**Adjusting share of Zn replaced by Mg to bring ZnSe (wurtzite) to a target lattice parameter b**

Aim of these runs: find the share of Zn replaced by Mg at which the lattice parameter b of ZnSe (wurtzite) comes to 7.1437 Å within 0.0200 Å. Method: PBE+D3, program: SIESTA. I can only run the calculations at 0, 25, 50, 75 and 100 %.

First run at 75 %: 7.2377 Å. That is too high, and one run does not tell me which way to move, so I try 50 % next. It gives 7.1450 Å. This is close enough to 7.1437 Å, and the search ends.